This part records a search among 9 crystals that contain oxygen for a density of 4.720 g/cm³, within 0.300 g/cm³. Each candidate was calculated on its own with PBEsol in Quantum ESPRESSO 7.5.

Each candidate is listed below with its mean atomic mass, known in advance.

\begin{tabular}{lrr}
\hline
candidate & structure & mean atomic mass (u) \\
\hline
La3TiAl2O9 & P4/mmm & 44 \\
Li8TeO3 & Pm-3m & 19 \\
SrSnSO2 & P4/mmm & 54 \\
AlHgO2 & R-3m & 65 \\
NaCaBO3 & C2/c & 20 \\
LaCuO3 & R-3c & 50 \\
CuPb2O3 & Immm & 88 \\
SrHf2PbO6 & P4/mmm & 75 \\
ZnGeO3 & C2/c & 37 \\
\hline
\end{tabular}

I chose candidates using a trend from earlier results for crystals that contain oxygen. Within this group, a higher mean atomic mass is mostly accompanied by a higher density.

First I calculated AlHgO2 and got 9.317 g/cm³. Too high. I picked NaCaBO3 next, with a lower mean atomic mass of 20 u, and obtained 2.752 g/cm³. The last two results place the target at a mean atomic mass of about 33 u on a straight line. Nearest among the remaining crystals is ZnGeO3 (37 u), which gave 5.537 g/cm³. After three runs, I stopped the search without a match. Judging from the results so far and the rule that guided the search, the wanted crystal should have a mean atomic mass between 20 u and 37 u, but none of the untried candidates lies in that range. The closest result was that of ZnGeO3, at 5.537 g/cm³.